A worked example: setting the mean nearest-neighbour distance of Mn2SeO (P-4m2) through the biaxial strain in the (001) plane

We wish to determine the biaxial strain in the (001) plane that brings the mean nearest-neighbour distance of Mn2SeO (P-4m2) to 2.0672 Å, to within 0.0020 Å. The calculations are made in Quantum ESPRESSO with PBEsol. In the present case, a calculation can be run at -2, -1, 0, +1 and +2 % only.

At +2 %, the calculated value is 2.0973 Å.

Our result is too high, and we use what is known to decide the next step. As stretching a crystal usually moves its atoms apart, the appropriate setting is +1 %. With it we obtain 2.0892 Å.

The last two runs define a straight line, which crosses the target at approximately −1.7 %. At the nearest available setting, −2 %, we obtain 2.0658 Å.

Since this value is close enough to the target of 2.0672 Å, the search is complete. It took three runs.